The strain along [100] under uniaxial stress is varied until the transverse strain of Fe5Ni (Cmmm) comes to 0.457 %, within 0.050 %. The runs use EAM in LAMMPS 22 Jul 2025. Only -1, -0.5, +0.5 and +1 % are possible as settings for the runs.

Starting at −0.5 %, the calculation gives 0.244 %. So far the result is too low. It is known that a crystal that is stretched in one direction usually shrinks across it. This points to −1 % as the next setting, which gives 0.487 %. This is within the tolerance, and the search ends after two runs.